Searching crystals of two elements for a wanted basal-plane Drude plasma energy

The search covers 11 crystals of two elements. Target: a basal-plane Drude plasma energy of 7.944 eV, within 0.100 eV. Each run is one PBE calculation in VASP for one candidate. The structures used here come from an earlier relaxation with PBEsol. Earlier calculations give the Fermi velocity of each candidate:

| candidate | structure | mean Fermi velocity (×10⁵ m/s) |
|---|---|---|
| VSi2 | I4/mmm | 5.1 |
| Ag2Au | R-3m | 12.9 |
| TaB2 | P6/mmm | 8.9 |
| NbB2 | P6/mmm | 8.3 |
| PtRh | P-3m1 | 3.3 |
| VB2 | P6/mmm | 5.0 |
| InAg2 | R-3m | 11.6 |
| RhRu | P-3m1 | 4.6 |
| NiRu | R-3m | 3.8 |
| RuMo | R-3m | 5.7 |
| RhRu | R-3m | 6.2 |

In crystals of two elements, Fermi velocity and basal-plane Drude plasma energy mostly rise together: a higher Fermi velocity goes with a higher basal-plane Drude plasma energy. Earlier results show this, and we use it here.

First candidate: InAg2. Result: 8.831 eV.

Since the result is too high, we choose a crystal with a lower Fermi velocity. This is TaB2, at 8.9 ×10⁵ m/s. Its result is 9.112 eV.

The result for TaB2 moved away from the target. This goes against the rule of thumb. So Fermi velocity is not all that counts. The search goes on. Since the result is too high, we choose a crystal with a lower Fermi velocity. This is RhRu (R-3m), at 6.2 ×10⁵ m/s. Its result is 9.596 eV.

For RhRu (R-3m), the value moved the wrong way. The Fermi velocity alone does not decide the result. We continue. Since the result is too high, we choose a crystal with a lower Fermi velocity. This is PtRh, at 3.3 ×10⁵ m/s. Its result is 7.327 eV.

A straight line through the last two results puts the target at a Fermi velocity of about 4.1 ×10⁵ m/s. Of the remaining candidates, NiRu comes nearest (3.8 ×10⁵ m/s). It gives 7.977 eV.

This is the crystal we wanted. It took five runs.